Choosing the pressure that gives Cd3Cu3P4 (P-42m) a target change in volume per atom

Using SIESTA and PBE, we search for the pressure at which Cd3Cu3P4 (P-42m) reaches a change in volume per atom of -7.1 % within 0.3 %. Calculations are available only at the following settings: 2, 4, 6 and 8 GPa.

The first run, at 6 GPa, gives -6.5 %. This is too high. With one point we cannot tell which way to go, so a second run is made at 8 GPa. It gives -8.2 %. Since 6 GPa and 8 GPa are neighbours and their results straddle -7.1 % without either falling within the tolerance, no available setting fits. The best we can do is 6 GPa, at -6.5 %. Drawing a straight line between the two results, the target is reached at about 6.7 GPa.